Using r2SCAN+D3(BJ) in VASP, we search for the pressure at which the mean nearest-neighbour distance of ZrCl4 (P2/c) equals 2.384 Å, give or take 0.002 Å. Since calculations could be done at 0, 2, 4 and 8 GPa only, the question must be answered among these values.

The search opens with a run at 0 GPa, which gives 2.393 Å. Because pressure usually brings the atoms closer together and the current value is too high, the search moves to 2 GPa. The result there is 2.383 Å. The result is therefore acceptable and no further runs are needed. Interpolation between the calculated points puts the setting for exactly 2.384 Å at about 1.80 GPa.